This search looks for the strain along [0001] under uniaxial stress at which the volume per atom of MgPbSeS (R3m) comes to 22.46 Å³, within 0.02 Å³, using LDA in CP2K. We can run calculations only at -2.4, -1.2, 0, +1.2 and +2.4 %.

At -1.2 %, the first calculation yields 22.26 Å³. Because stretching a crystal usually gives it more volume, a result that is too low points to +1.2 % as the next setting. That run gives 22.46 Å³. The result matches the target of 22.46 Å³ within the tolerance, and the search stops after two runs.